This protocol describes a search through 12 crystals that contain tin for an effective hole mass of 2.276 mₑ, within 0.070 mₑ. The candidates are calculated one by one with VASP 6.6.1 at the mBJ level. All structures come from a preceding relaxation carried out with PBE.

Previous calculations provide the minimum direct gap of all candidates, and we summarise them in the table that follows.

| candidate | minimum direct gap (eV) |
|---|---|
| Mg2GeSnO6 (R3) | 4.793 |
| TiSi2SnO8 (Pmmm) | 2.383 |
| CdSn2S3 (P-3m1) | 0.800 |
| SiGeSn2O8 (Cmm2) | 2.882 |
| HfSn3S8 (R-3m) | 1.623 |
| ScTaSn2O6 (P4/mmm) | 2.457 |
| TaAlSn2O6 (P4/mmm) | 1.914 |
| MgGeSn2O6 (R3) | 2.785 |
| Ba3HfSn2O9 (P4/mmm) | 3.058 |
| TaInSn2O6 (P4/mmm) | 2.610 |
| Al2Ga2SnO8 (C2/m) | 4.522 |
| Mg2GeSnN4 (Pc) | 2.954 |

Earlier results for crystals that contain tin show that those with a larger minimum direct gap mostly have a larger effective hole mass. This guides the choice of the next candidate.

We start with Mg2GeSnN4 and obtain an effective hole mass of 0.783 mₑ.

We are below the target and go to a larger minimum direct gap: the calculation for Mg2GeSnO6, with a minimum direct gap of 4.793 eV, yields 2.295 mₑ.

That meets the target of 2.276 mₑ, so the search stops with this crystal.